Finding the strain along [1-100] under uniaxial stress that gives V2Cu3Sb4 (P6_3/mmc) a chosen volume per atom

The strain along [1-100] under uniaxial stress is varied until the volume per atom of V2Cu3Sb4 (P6_3/mmc), calculated with r2SCAN in VASP 6.6.1, lies within 0.009 Å³ of 18.172 Å³. Calculations are available only at -2.25, -1.5, -0.75 and 0 %.

At 0 %, the first run gives 18.363 Å³. The value so far is too high. Since stretching a crystal usually gives it more volume, the next setting is −0.75 %, which gives 18.298 Å³.

Through the last two results, a straight line meets the target at about −2.20 %, so the next run is at −2.25 %. It gives 18.174 Å³. The search therefore ends, since the result is within the tolerance.